Screening of crystals of space group R3m for a target value of elastic constant C44

The aim is to identify which of 15 crystals of space group R3m has an elastic constant C44 of 130 GPa, within 5 GPa. The elastic constant C44 is calculated for one candidate at a time with PET-OMAD-S in UPET. For each candidate, the mean nearest-neighbour distance has been obtained in earlier calculations. These values are listed here.

| candidate | mean nearest-neighbour distance (Å) |
|---|---|
| Ga2In5SbAs6 | 2.5797 |
| Si3Ge | 2.3619 |
| HgBiAs | 2.8768 |
| Ga5Sb4P | 2.5518 |
| TiNbSiC | 2.2721 |
| ZnHgTeS | 2.4476 |
| GaIn3As3P | 2.5472 |
| Si5Pb3 | 2.4873 |
| SiGe4SnN8 | 1.9286 |
| CsLaAsCl | 3.1087 |
| Si3Sn2C5 | 1.9508 |
| Mg5Te3Se2 | 2.6550 |
| ZrSi4GeN8 | 1.8652 |
| CdZnS2 | 2.3706 |
| TaMoCN | 2.1305 |

For crystals of space group R3m, earlier results indicate that the elastic constant C44 is mostly lower where the mean nearest-neighbour distance is larger. The candidates are chosen on this basis.

Starting with GaIn3As3P, a value of 24 GPa was obtained.

To bring the value up, the next pick had a smaller mean nearest-neighbour distance. It was ZrSi4GeN8, whose mean nearest-neighbour distance was 1.8652 Å, and the result was 172 GPa.

A linear estimate from the last two points places the target near a mean nearest-neighbour distance of 2.0587 Å. The closest remaining candidate is TaMoCN, at 2.1305 Å, which yielded 111 GPa.

A straight line through the last two results put the target at a mean nearest-neighbour distance of about 2.0479 Å. Of the remaining candidates, Si3Sn2C5 came nearest (1.9508 Å) and gave 95 GPa.

This step, with Si3Sn2C5, went the wrong way despite the rule of thumb, and the mean nearest-neighbour distance alone clearly does not settle the matter. The search is continued. Being below the target, the result points to a smaller mean nearest-neighbour distance. For SiGe4SnN8 (mean nearest-neighbour distance 1.9286 Å), the calculation gave 132 GPa.

This crystal reproduces 130 GPa within the tolerance and is therefore the one that was looked for.